## A search of crystals of space group P3m1 for a given maximum zone-centre phonon frequency without LO shift

Which of 12 crystals of space group P3m1 has a maximum zone-centre phonon frequency without LO shift of 243.6 cm⁻¹, within 20.0 cm⁻¹? The maximum zone-centre phonon frequency without LO shift is calculated with vdW-DF-C09 in SIESTA 5.4.2, one candidate at a time.

The mean nearest-neighbour distance of every candidate has been calculated before. These values appear in the table.

| candidate | mean nearest-neighbour distance (Å) |
|---|---|
| Pb2TeSe | 3.07 |
| MgCdSe2 | 2.60 |
| GaBP2 | 2.10 |
| Si3Sn | 2.44 |
| InBN2 | 1.72 |
| BSbP2 | 2.13 |
| MgCdS2 | 2.48 |
| MgZn2SeS2 | 2.40 |
| AlGa2SbAs2 | 2.51 |
| Zn2TeSe | 2.49 |
| Ga2InSbAs2 | 2.57 |
| MgGeN2 | 1.90 |

We rely on a trend seen in crystals of space group P3m1. There, the maximum zone-centre phonon frequency without LO shift is mostly lower when the mean nearest-neighbour distance is larger. The trend applies only to crystals of space group P3m1.

The first candidate is Si3Sn. Its maximum zone-centre phonon frequency without LO shift comes out at 461.6 cm⁻¹.

This is too high. The next candidate should have a larger mean nearest-neighbour distance. Ga2InSbAs2, at 2.57 Å, gives 244.4 cm⁻¹.

Ga2InSbAs2 meets the target with 244.4 cm⁻¹. That took two runs.